At which biaxial strain in the (001) plane does the minimum direct gap of Mg3As2 (Pn-3m) come to 1.172 eV, within 0.010 eV? Calculations with r2SCAN in VASP answer this. Only the settings 0, +0.8, +1.6 and +2.4 % are available for this search.

The first run, at 0 %, gives 1.364 eV. The first result, from a setting at the end of the range, lies above the target. The remaining settings all lie on one side, and the search picks +0.8 % from them. This run returns 1.273 eV. A straight line through the last two runs reaches the target at about +1.69 %. The nearest available setting is +1.6 %, and it gives 1.173 eV. This meets the target of 1.172 eV within the tolerance, so no further run follows.

The following table gives all runs in the order in which they were made.

| strain (%) | minimum direct gap (eV) |
|---|---|
| 0 | 1.364 |
| 0.8 | 1.273 |
| 1.6 | 1.173 |